## A screen of crystals of space group C2/m that contain oxygen by maximum zone-centre phonon frequency without LO shift

This part of the data set asks which of 15 crystals of space group C2/m that contain oxygen has a maximum zone-centre phonon frequency without LO shift of 1030.0 cm⁻¹, within 20.0 cm⁻¹. The maximum zone-centre phonon frequency without LO shift is calculated for one candidate at a time with r2SCAN in the unnamed code.

Previous calculations provide the mean nearest-neighbour distance of each candidate. They are summarised in the table below.

```
candidate,mean nearest-neighbour distance (Å)
AlWO4,1.90
Sc2Ge2O7,1.80
NbAlO4,1.86
Si3CO8,1.65
In2Si2O7,1.72
AlGa2Ag3O6,1.98
Sr2Nb2O7,1.96
Li3Ag5O4,1.91
ThHf2O6,2.06
Ba2LaNbO6,2.18
Y2ScAg3O6,2.10
NbInO4,1.94
Sr2Sb2S3O2,2.33
NbGaO4,1.88
Al2Ga2SnO8,1.84
```

Within crystals of space group C2/m that contain oxygen, previous results show an opposite trend between the two properties: as the mean nearest-neighbour distance increases, the maximum zone-centre phonon frequency without LO shift mostly decreases. The next candidate is chosen with this in mind. For the first candidate, NbAlO4, the calculation gives 935.1 cm⁻¹. To bring the result up, the search picks a crystal with a smaller mean nearest-neighbour distance: In2Si2O7 (1.72 Å). It gives 1154.0 cm⁻¹. A linear estimate from the last two results places the target near a mean nearest-neighbour distance of 1.80 Å. The closest remaining candidate is Sc2Ge2O7, at 1.80 Å. It gives 1032.2 cm⁻¹. It matches the target of 1030.0 cm⁻¹, so the search ends here.